**Choosing among crystals of space group Pm-3m by volume per atom**

Exercise: which of 10 crystals of space group Pm-3m has a volume per atom of 11.6 Å³, within 0.6 Å³? The volume per atom is calculated with LDA in CP2K, one candidate at a time. Each candidate comes with a known mean atomic mass, shown in the table.

\begin{tabular}{lr}
\hline
candidate & mean atomic mass (u) \\
\hline
LaY3As4 & 88.2 \\
Cr3InN & 57.0 \\
Sc3ZnC & 42.5 \\
S & 32.1 \\
CaGa6 & 65.5 \\
Sc3AlN4 & 27.2 \\
Ti3CdC & 53.6 \\
AlIn3N4 & 53.4 \\
Al4AsP3 & 34.5 \\
Ti4C3N & 30.2 \\
\hline
\end{tabular}

To choose, we look at earlier results for crystals of space group Pm-3m. There, a larger volume per atom mostly goes with a higher mean atomic mass.

1. The first candidate is Ti3CdC. Its volume per atom comes out as 14.4 Å³.
2. The result lies above the target. So we turn to AlIn3N4, which has a lower mean atomic mass of 53.4 u. Its value is 11.5 Å³.

This is the crystal sought. We found it after two runs.